BPO4 (I-4): the biaxial strain in the (001) plane that gives an in-plane stress of 0.69 GPa within 0.10 GPa is sought. Each run uses PBEsol in SIESTA. Runs are possible only at -1.6, -0.8, +0.8 and +1.6 %.

The starting run, at −0.8 %, yields −0.66 GPa. As more stretching needs more tensile stress, a value that is too low calls for a step toward +1.6 %. That run gives 1.30 GPa.

Straight-line estimate: +0.85 %. Next run at +0.8 %, the nearest available, returns 0.65 GPa. This is within tolerance of the target, so the search ends.